I search 13 crystals of space group P-6m2 that contain sulfur for a Debye temperature of 289 K, within 10 K, calculating each candidate in turn with MACE-MPA-0 in MACE. Below, each candidate is listed with its mean atomic mass, which I already have.

```
candidate,mean atomic mass (u)
Y2GaInS6,55.47
Lu2Se2S,107.99
Y4P2S3,57.08
Y2Se2S,73.56
Sc2GaInS6,46.68
Sc2Se2S,55.98
Mn2TeS,67.38
Zr4SeC2S,62.49
Lu2ScGaS6,65.70
Y2Te2S,93.01
V2SiS2N2,31.73
Li6CS,10.71
La2Se2S,93.56
```

For crystals of space group P-6m2 that contain sulfur, earlier results link a higher mean atomic mass to a lower value of Debye temperature in most cases. I pick candidates with this in mind. The first candidate is Sc2Se2S, with a Debye temperature of 262 K. Too low, so I move to a lower mean atomic mass and pick Y2GaInS6 (55.47 u). The result is 239 K. The result for Y2GaInS6 moved away from the target, against the rule of thumb, so the mean atomic mass is not all that counts. I continue the search. To bring the result up, a candidate with a lower mean atomic mass is needed. The next calculation is for Sc2GaInS6, with a mean atomic mass of 46.68 u, and gives 290 K. With this crystal the search is complete after three runs.